## Search among crystals that contain cobalt for a given density of states near the Fermi level

A crystal with a density of states near the Fermi level of 0.839 states/eV per atom (tolerance 0.020 states/eV per atom) is sought among 9 crystals that contain cobalt. Each candidate is calculated in turn, using PBEsol in FLEUR MaX-R8.1.

The mean atomic mass, already known, is listed for each candidate:

\begin{tabular}{lr}
\hline
candidate & mean atomic mass (u) \\
\hline
Co2NiPtB4 (Pm) & 51.86 \\
CoNiB (Fmmm) & 42.81 \\
CoNiPd2Ge4 (Pm) & 77.62 \\
TaCo2Mo (Pmmm) & 98.69 \\
CoCuPt2 (I-4m2) & 128.16 \\
LaCoCuGe2 (I-4m2) & 81.33 \\
CoW2 (fluorite) & 142.20 \\
HfV2Co2 (I4/mmm) & 79.65 \\
Sr2TiCoO6 (P4/mmm) & 37.80 \\
\hline
\end{tabular}

Earlier results for crystals that contain cobalt show that those with a higher mean atomic mass mostly have a higher density of states near the Fermi level. This trend, which holds for crystals that contain cobalt, was used to guide the choice.

Starting with Co2NiPtB4, a density of states near the Fermi level of 0.519 states/eV per atom is obtained. Too low. Next is LaCoCuGe2, whose mean atomic mass is higher (81.33 u). Result: 0.738 states/eV per atom. Linear estimate: mean atomic mass about 94.92 u. The closest remaining candidate is TaCo2Mo, at 98.69 u. Result: 0.899 states/eV per atom. The search was concluded with no match found. A mean atomic mass between 81.33 u and 98.69 u is expected for the wanted crystal, based on the results obtained and the rule followed, and the untried candidates were checked against that range without success. Nearest result: TaCo2Mo, 0.899 states/eV per atom.